Screening crystals that contain carbon by band gap

Among 13 crystals that contain carbon, one with a band gap of 2.68 eV, within 0.20 eV, is sought. Each candidate gets a separate HSE03 calculation in the unnamed plane-wave code. The crystal structures were relaxed beforehand with PBEsol.

The table lists the known mean atomic mass of each candidate.

```
candidate    structure  mean atomic mass (u)
Sn3CO8              C2                    41
ZrCrCN            P3m1                    42
BC2N              Pmm2                    12
MnCdC2O6           R-3                    29
TiVCN             P3m1                    31
Si3GeSnC            P1                    48
ZrSiC2          P6_3mc                    36
MnNiC2O6           R-3                    23
TiNbCN            P3m1                    42
Zr4Bi4C         I4/mmm                   135
ZrHfCr2C2N2       P3m1                    53
MgMnC2O6           R-3                    20
Si4SnC              P1                    41
```

Among crystals that contain carbon, earlier results link a higher mean atomic mass to a smaller band gap in most cases. The search uses this. The first candidate is Zr4Bi4C, with a band gap of 0.00 eV. Since the result lies below the target, ZrHfCr2C2N2 comes next, with a lower mean atomic mass of 53 u. Its value is 0.00 eV. Below the target. Next is BC2N, whose mean atomic mass is lower at 12 u, giving 2.56 eV. This crystal is the one sought, and the search ends.